This workflow searches 11 crystals of space group Pm for one whose formation energy equals -0.52 eV/atom to within 0.04 eV/atom, calculating candidates one after another with SevenNet-l3i5 in SevenNet. Each candidate's mean nearest-neighbour distance has been calculated before, and the table below summarizes these results.

| candidate | mean nearest-neighbour distance (Å) |
|---|---|
| TiV3Co4Si4 | 2.351 |
| La2LuYO6 | 2.278 |
| CoNiPt2Ge4 | 2.398 |
| Ni3Pd2PtSi2 | 2.355 |
| V2NiPt5Si8 | 2.408 |
| Zr2HfTiN2 | 2.181 |
| Mg2ZnAl2Si3N8 | 1.824 |
| Ta2Nb4HgSn | 2.719 |
| Zn2Cd2Se3S | 2.485 |
| Ta3Al3N8 | 1.912 |
| Ti4Ni4SiGe3 | 2.435 |

Since, among crystals of space group Pm, the formation energy has mostly been higher where the mean nearest-neighbour distance is larger, the workflow takes this into account when choosing the next candidate. The first candidate is CoNiPt2Ge4, whose formation energy comes out as -0.39 eV/atom. Since the result lies above the target, a crystal with a smaller mean nearest-neighbour distance is taken next: Ni3Pd2PtSi2, at 2.355 Å, which gives -0.51 eV/atom. The result matches the target of -0.52 eV/atom within the tolerance, so the search stops with this crystal.